### Search among crystals that contain silicon for a crystal with a set minimum direct gap

It is to be found which of 11 crystals that contain silicon reaches a minimum direct gap of 4.274 eV to within 0.200 eV. For this, mBJ calculations in VASP are run on one candidate at a time. Prior to these calculations, all structures were relaxed with PBE. Each candidate is listed below with its mean atomic mass, which was known beforehand.

```
candidate           mean atomic mass (u)
Na2AlInSi4O12 (C2)                    25
ZrSiN2O (Cm)                          33
Si3N4 (Fd-3m)                         20
HfSiC2 (R3m)                          58
SiGe3O8 (C2/m)                        31
Ag6WSiO8 (R3)                         62
Hf3Si3N8 (P-6)                        52
TiSiN2O (Cm)                          24
Mg4Zr2SiSnN8 (P1)                     34
Lu2Si2O7 (C2/m)                       47
Si2GeN4 (I-42d)                       26
```

Among crystals that contain silicon, a higher mean atomic mass has mostly been found together with a smaller minimum direct gap in earlier results. The choice of the next candidate is guided by this.

A first calculation was made for ZrSiN2O, giving 3.847 eV. The value is too low. The search moves to a lower mean atomic mass. For Si2GeN4, with 26 u, the result is 4.156 eV. The result matches the target, 4.274 eV, and this crystal is accepted. The search is completed after two runs.